# Matching a target maximum zone-centre phonon frequency without LO shift within a set of crystals that contain calcium

Which of 11 crystals that contain calcium has a maximum zone-centre phonon frequency without LO shift of 752.8 cm⁻¹ (tolerance 20.0 cm⁻¹)? Candidates are evaluated sequentially with MACE-MPA-0 in MACE.

Previously calculated bulk moduli for all candidates are as follows.

| candidate | bulk modulus (GPa) |
|---|---|
| CaAg2O2 (C2/c) | 37 |
| CaMgO4 (P2_1/c) | 111 |
| BaCaHf2O6 (Fm-3m) | 166 |
| CaZn2AsP (P3m1) | 60 |
| CaMgAl4O8 (F-43m) | 167 |
| BaCa2Bi2 (Cmc2_1) | 28 |
| CaNiCuP2 (I-4m2) | 88 |
| CaHfPd4P4 (C2/m) | 106 |
| Ca2SnPbO6 (C2/m) | 136 |
| Ca2TiSnO6 (Pmm2) | 102 |
| Ca2Cr2O5 (P4/mmm) | 130 |

Earlier results for crystals that contain calcium show that a higher bulk modulus mostly accompanies a higher maximum zone-centre phonon frequency without LO shift. This trend guides the choice of candidates.

The first calculation, for CaMgO4, yields 811.4 cm⁻¹. Since the result is too high, the next candidate has a lower bulk modulus. Ca2TiSnO6, with 102 GPa, gives 744.2 cm⁻¹. This is the crystal that was sought, and the search ends.